### Finding a given minimum direct gap among crystals that contain arsenic

Which of 12 crystals that contain arsenic comes to a minimum direct gap of 0.475 eV, give or take 0.040 eV? To find out, AM05 calculations in VASP 6.6.1 are run for one candidate at a time. Atomic positions and cells were taken from a prior relaxation with r2SCAN.

Already known for all of them, the mean atomic mass is shown in the following table.

| candidate | structure | mean atomic mass (u) |
|---|---|---|
| Ga3AsP2 | P-4m2 | 57.7 |
| Ag3AsO3 | R3c | 63.8 |
| Al3AsP2 | P-4m2 | 36.3 |
| In3AsP2 | P-4m2 | 80.2 |
| SnAs2H5CI3 | Amm2 | 55.5 |
| Al3In2As3P2 | R3m | 59.7 |
| AlInBAs3 | Cm | 62.9 |
| B5SbAs3P | R3m | 43.2 |
| AlGa2As2P | P3m1 | 57.9 |
| GaInAsP | Pmc2_1 | 72.6 |
| Al5AsP3N | Imm2 | 31.7 |
| Zn2Si2As3P | C2 | 55.3 |

Among crystals that contain arsenic, a higher mean atomic mass has generally gone together with a smaller minimum direct gap in earlier results, which helps to decide which candidate to try.

The crystal Al5AsP3N comes first, and its minimum direct gap turns out to be 1.147 eV. As the result is too high, the search moves to a higher mean atomic mass and takes Zn2Si2As3P (55.3 u), which comes out at 1.116 eV. Since the result lies above the target, the next candidate should have a higher mean atomic mass. The crystal GaInAsP, with 72.6 u, gives 0.491 eV. The value is close enough to the target of 0.475 eV, so the search ends with this crystal.